Among 13 crystals that contain carbon, we look for one whose elastic constant C12 is 123 GPa, to within 4 GPa. Each candidate is calculated separately with PET-OMAD-S, using UPET. Earlier calculations provide the formation energy of every candidate, which we collect here.

```
candidate   structure  formation energy (eV/atom)
TiMo3CN3         P3m1                       −0.81
Zr3Ta2MoC6       P3m1                       −0.73
Nb2Ge3C5          R3m                        0.39
MgTl2C2         P-3m1                        1.26
Ge4PbC3          P3m1                        0.80
Ta5NbC3          P31m                       −0.64
HfMoC            P3m1                       −0.49
Zr4Sb4C        I4/mmm                       −0.01
ZrSi7C8          P3m1                       −0.16
Ti4CN3          Pm-3m                       −1.74
TaV5CN5          P3m1                       −1.08
Nb4C5            I4/m                       −0.08
Si7SnC8           R3m                       −0.07
```

To choose among the candidates, we use a trend seen in earlier results for crystals that contain carbon: those with a higher formation energy mostly show a lower elastic constant C12. For Zr4Sb4C, the first crystal we calculate, the elastic constant C12 is 44 GPa. This is too low, so we turn to a crystal with a lower formation energy: Ti4CN3, whose formation energy is −1.74 eV/atom. It gives 127 GPa. That matches the target of 123 GPa, so this is the crystal we wanted, and the search is complete after two runs.